This search asks which of 10 cadmium-doped crystals reaches a substitution energy of 7.32 eV, with a tolerance of 0.10 eV. The calculations use PBE in the unnamed code and treat the candidates one by one.

Before we start, it helps to look at what earlier calculations tell us. The following table gives the distance to the site's neighbours for each candidate.

| candidate | crystal structure | defect | mean distance to neighbours (Å) |
|---|---|---|---|
| Ni2AuSn | P4/mmm | Cd-doped, cell of 32 atoms | 2.808 |
| Hf6NiSb2 | P-62m | Cd-doped, cell of 27 atoms | 3.006 |
| AlAg6Sn | Pmm2 | Cd-doped, cell of 32 atoms | 2.994 |
| Ga2MoO6 | P4_2/mnm | Cd-doped, cell of 36 atoms | 2.242 |
| Be2Al3GaO8 | Pm | Cd-doped, cell of 42 atoms | 2.110 |
| ScGaInSb3 | I4mm | Cd-doped, cell of 30 atoms | 3.014 |
| NaSrIn3P4 | P-43m | Cd-doped, cell of 36 atoms | 2.563 |
| KZnF3 | cubic perovskite | Cd-doped, cell of 40 atoms | 2.213 |
| NaMnO2 | P2/c | Cd-doped, cell of 32 atoms | 2.369 |
| CaSi2 | R-3m | Cd-doped, cell of 24 atoms | 3.006 |

Earlier work on cadmium-doped crystals shows a trend that helps here, since a larger distance to the site's neighbours tends to come with a lower substitution energy. Following this trend, we can pick the next candidate more sensibly.

We begin with Cd-doped NaSrIn3P4, whose substitution energy comes out as 0.57 eV. The result is too low. Following our rule, we turn to Cd-doped KZnF3, which has a smaller distance to the site's neighbours of 2.213 Å, and obtain 0.69 eV. That falls short of the target, so we move to a smaller distance to the site's neighbours and calculate Cd-doped Be2Al3GaO8 (2.110 Å). The result is 7.33 eV. So this is the crystal we were looking for, with a result close enough to 7.32 eV. The search took three runs.